The objective was a static permittivity of 45 (tolerance 2) for ZrO2 (P4_2/nmc), adjusted through the biaxial strain in the (110) plane. Runs were done in Quantum ESPRESSO with PBE. Only the settings -3.6, -2.4, -1.2 and 0 % were available for runs.

A first calculation at 0 % returned 89. The search started from an end setting, where the value was found to be too high. This left settings on one side only. -1.2 % followed and yielded 64.

A linear estimate from the last two results put the target at about -2.1 %. The run was made at -2.4 %, the closest setting, and gave 51. The change was in the right direction but too small. A run further on, at -3.6 %, gave 42. No setting met the tolerance. The target of 45 lay between the results for the neighbouring settings -3.6 % and -2.4 %, but neither result was close enough. The closest was -3.6 %, with 42. Linear interpolation between the two put the target at about -3.2 %.

All runs from the steps above were collected in the table below, earliest first.

| strain (%) | static relative permittivity |
|---|---|
| 0 | 89 |
| -1.2 | 64 |
| -2.4 | 51 |
| -3.6 | 42 |